## Selecting from point defects in crystals that contain molybdenum by defect formation energy

The aim is to find, among 9 point defects in crystals that contain molybdenum, one with a defect formation energy of 3.022 eV (tolerance 0.200 eV). Each candidate is calculated in turn with PBE in GPAW. The outward shift of the neighbours of each candidate is known from earlier calculations and listed below.

```
candidate  crystal structure                                                                     defect  mean outward shift of neighbours (Å)
MoSi2                 P6_222                                               Mo vacancy, cell of 26 atoms                                 -0.05
NbW2Mo2                 I4mm                                 W vacancy (14-fold site), cell of 24 atoms                                 -0.02
W3MoSi8                 P2/m                                  W vacancy (site 2 of 2), cell of 23 atoms                                 -0.06
MoSi3C4                 P3m1                                  C vacancy (site 3 of 4), cell of 31 atoms                                 -0.15
MoSiC2                 P-4m2  C-on-Si antisite, +1% biaxial strain in the (001) plane, cell of 32 atoms                                 -0.32
Mo3Se2S4                   –                                        Se vacancy, sheet, cell of 35 atoms                                  0.00
Rh3Mo               P6_3/mmc                                               Rh vacancy, cell of 23 atoms                                 -0.04
WMoS4                      –                                        Mo vacancy, sheet, cell of 35 atoms                                  0.07
W2MoS6                     –                           W vacancy (site 1 of 2), sheet, cell of 26 atoms                                  0.02
```

Earlier results for point defects in crystals that contain molybdenum show that those with a larger outward shift of the neighbours mostly have a higher defect formation energy, which guides the choice.

Starting with the W vacancy in W2MoS6, the defect formation energy comes out as 6.757 eV. Too high. Next is the W vacancy in W3MoSi8, with the smaller outward shift of the neighbours of -0.06 Å, giving 3.024 eV. The target, 3.022 eV, is met within tolerance, so the search ends with this crystal after two runs.